We look for an effective electron mass of 1.02 mₑ, within 0.02 mₑ, among 12 crystals of space group P6_3. Each candidate is calculated separately. The method is r2SCAN, the program VASP.

Earlier calculations give the band gap of each candidate. The table below lists them.

| candidate | band gap (eV) |
|---|---|
| RbNaBeF4 | 7.034 |
| CsNaBeF4 | 7.131 |
| La3AgSiS7 | 2.263 |
| AlI3O9 | 3.956 |
| KScSiO4 | 4.803 |
| La3AgGeS7 | 2.290 |
| SnSiO4 | 3.775 |
| NaBeAgF4 | 3.028 |
| SiGeO4 | 5.112 |
| KAlSiO4 | 5.222 |
| RbAlSiO4 | 5.266 |
| KGaSiO4 | 4.627 |

Earlier results hold a useful hint for crystals of space group P6_3. Those with a larger band gap tend to have a smaller effective electron mass. So the band gap guides the search. The search begins with KAlSiO4, which gives 0.50 mₑ. This lies below the target. So we move to a smaller band gap. La3AgGeS7 has 2.290 eV and gives 1.01 mₑ. It is within the tolerance, so the search ends with this crystal.